### Finding the biaxial strain in the (010) plane that gives Pt8Si7Ge (Pm) the wanted density

This page tracks a search: what biaxial strain in the (010) plane brings the density of Pt8Si7Ge (Pm) to 12.614 g/cm³, to within 0.010 g/cm³? The calculations use PBEsol in VASP. Only -2.25, -1.5, -0.75 and 0 % are available as settings for the runs.

The first run, at -2.25 %, gives 12.830 g/cm³. The current value is too high. Physics tells us that stretching a crystal usually lowers its density. On that basis we pick -0.75 % next and get 12.681 g/cm³.

A straight line through the last two runs reaches the target at about -0.08 %. The nearest available setting is 0 %, which gives 12.612 g/cm³. This meets the target of 12.614 g/cm³ within the tolerance, which ends the search after three runs.